### Search over strain along [1-100] under uniaxial stress for a target uniaxial stress of Ga2InSbAs2 (P3m1)

Goal: the strain along [1-100] under uniaxial stress at which the uniaxial stress of Ga2InSbAs2 (P3m1) reaches -1.0 GPa, within 0.2 GPa. Calculations use PBEsol in Quantum ESPRESSO 7.5. Calculations can be done for -2.4, -1.2, +1.2 and +2.4 % and for no other settings.

Run 1, at +1.2 %: 0.9 GPa. The value so far is too high. It is known that more stretching needs more tensile stress. So the next setting is -2.4 %. It gives -1.5 GPa.

By a straight line through the last two results, the target lies near -1.6 %. -1.2 % is the closest setting available. It yields -1.0 GPa. This is within the tolerance. The search ends here.